# Identification of a crystal with a given electron affinity among films with (010) faces

Calculations with PBEsol in GPAW are used to find, among 13 films with (010) faces, one with an electron affinity of 1.853 eV within 0.100 eV. Each calculation treats a single candidate. For each candidate, the table below gives the band gap obtained in previous calculations.

| candidate | crystal structure | film | band gap (eV) |
|---|---|---|---|
| Si3Sn(010) | Fmm2 | 4.8 Å, H-capped | 1.0 |
| Pb5SeS4(010) | Immm | 5.9 Å | 1.3 |
| NaHO(010) | P2_1/m | 6.7 Å | 2.7 |
| AlGa5P6(010) | Cm | 5.8 Å | 0.3 |
| NaLiS2(010) | C2/m | 11.4 Å | 1.0 |
| Al2In3SbAs4(010) | Cm | 6.4 Å | 0.3 |
| TaNbO5(010) | P2_1/m | 9.6 Å | 2.0 |
| HfTiO4(010) | P2_12_12 | 5.1 Å | 3.0 |
| AlIn5As6(010) | Cm | 19.1 Å | 0.5 |
| MnCd2S3(010) | Imm2 | 12.1 Å | 0.6 |
| KHS(010) | P2_1/m | 9.7 Å | 3.2 |
| SnSiO4(010) | P2_1/c | 4.6 Å | 2.2 |
| MgSiP2(010) | Pna2_1 | 12.1 Å | 1.6 |

Earlier results for films with (010) faces show that those with a larger band gap mostly have a smaller electron affinity. This guides the choice of the next candidate. AlGa5P6(010) is calculated first and gives 5.157 eV. The value lies above the target. Choosing a larger band gap, the next candidate is HfTiO4(010) at 3.0 eV, giving 3.752 eV. Being above the target, the result points to a crystal with a larger band gap. For KHS(010), with 3.2 eV, the calculation gives 1.790 eV. With this result the search among the crystals is complete, after three runs.